Setting the volume per atom of Zr3HfS8 (P-4m2) through the choice of pressure

Question: at which pressure does the volume per atom of Zr3HfS8 (P-4m2) reach 20.617 Å³, within 0.080 Å³? We answer it with calculations using GFN1-xTB in tblite. The available settings are 0, 1.5, 3 and 6 GPa. There are no runs at any other setting.

At 0 GPa, the result is 21.041 Å³. Current value: too high. The physics says that pressure lowers the volume per atom, so the next setting is 3 GPa, and it yields 20.145 Å³.

A linear estimate from the last two runs gives about 1.4 GPa. The closest available setting is 1.5 GPa, and it gives 20.564 Å³. That meets the target of 20.617 Å³ within the tolerance, which ends the search.